For Al3Ni2 (P-3m1), the pressure is varied until the c-axis product of resistivity and mean free path reaches 18.616 ×10⁻¹⁶ Ω m² within 0.030 ×10⁻¹⁶ Ω m². Each run is a PBEsol calculation in the unnamed code. At present, the runs are limited to 0, 2, 4 and 6 GPa.

A first calculation at 0 GPa yields 18.750 ×10⁻¹⁶ Ω m². Starting from an end of the range produced a value that was too high, so all remaining candidates lie on one side. Next in line is 2 GPa, with a result of 18.623 ×10⁻¹⁶ Ω m². With the target of 18.616 ×10⁻¹⁶ Ω m² met within the tolerance, the search ends.